Finding the biaxial strain in the (001) plane that gives MnFe2Ni5 (C222) the wanted density

The question is simple to state: what biaxial strain in the (001) plane gives MnFe2Ni5 (C222) a density of 8.548 g/cm³, to within 0.020 g/cm³? Calculations with PBEsol in VASP provide the answer. I can only run the calculation at the following settings: 0, +1, +2 and +3 %.

I start with a run at 0 % and obtain 8.799 g/cm³. My result is too high at this point. Since stretching a crystal usually lowers its density, the next setting should be +2 %. It gives 8.555 g/cm³. The result is close enough to the target, so I end the search after two runs.